To find the biaxial strain in the (10-10) plane at which InN (wurtzite) has a volume per atom of 15.551 Å³ (within 0.030 Å³), calculations were run with PBE using VASP. The data set contains runs for -3, -2, -1 and 0 %, and for no other settings.

The search starts at 0 %, where the result is 16.093 Å³.

The value so far is too high. Since stretching a crystal usually gives it more volume, the next run uses -1 %, which gives 15.908 Å³.

Drawing a straight line through the last two results puts the target near -2.9 %. The closest setting that can be used is -3 %, and it gives 15.544 Å³.

This is within the tolerance, and the search ends after three runs.

For reference, every run mentioned so far is collected in the following table in the order it was carried out.

| strain (%) | volume per atom (Å³) |
|---|---|
| 0 | 16.093 |
| -1 | 15.908 |
| -3 | 15.544 |